Choice of pressure for a required density in K2CuAs (Cmcm)

Task: find the pressure at which the density of K2CuAs (Cmcm) reaches 3.65 g/cm³, within 0.03 g/cm³. Calculations use PBE in VASP. Runs are possible at 0, 1.5, 3 and 4.5 GPa only.

Run 1 at 0 GPa gives 3.12 g/cm³.

The last result was too low. The next step follows because pressure raises the density. It is 3 GPa, which gives 3.49 g/cm³.

A linear estimate puts the target near 4.3 GPa. The run at 4.5 GPa, the nearest available, gives 3.64 g/cm³.

That meets the target of 3.65 g/cm³ within the tolerance. No further runs are needed.